# Search among crystals that contain bismuth for a given band gap

This section searches 11 crystals that contain bismuth for one with a band gap of 0.8 eV to within 0.1 eV, calculating the band gap of each candidate in turn with r2SCAN in VASP 6.6.1. All structures had been relaxed with PBE before these calculations.

The mean atomic mass of each candidate is already known:

```
candidate           mean atomic mass (u)
AlFe2BiO6 (R3)                      44.4
AlGaBi2 (R3m)                      128.7
Ba3BiP (P6_3/mmc)                  130.4
MgGeBiP (R3m)                       84.2
TaNbBi2 (Pc)                       173.0
DyBi2ClO4 (P4/mmm)                  85.0
NaNbBi2O6 (P4mm)                    63.0
Ga6BiPO14 (R3m)                     40.1
ScBiTeO2 (I4mm)                     82.7
BaSrIn4Bi4 (P-3m1)                 152.0
InCu3AgBi (P-6m2)                  103.7
```

Among crystals that contain bismuth, a higher mean atomic mass mostly goes with a smaller band gap, according to earlier results. The choice of the next candidate follows this trend.

Run 1: AlGaBi2, band gap 0.0 eV. The value is below the target. The next candidate, MgGeBiP, has a lower mean atomic mass (84.2 u) and gives 0.0 eV. Below target, so the next choice is Ga6BiPO14, with a lower mean atomic mass of 40.1 u. It yields 1.2 eV. A straight line through the last two results puts the target at a mean atomic mass of about 54.8 u. Of the remaining candidates, NaNbBi2O6 comes nearest (63.0 u). It gives 1.8 eV. The rule fails for NaNbBi2O6, whose result is further from the target. The mean atomic mass is not all that counts. Since the result exceeds the target, the search turns to ScBiTeO2, whose mean atomic mass is higher, at 82.7 u. Its result is 0.8 eV. This crystal satisfies the tolerance for the target value 0.8 eV, which ends the search after five runs.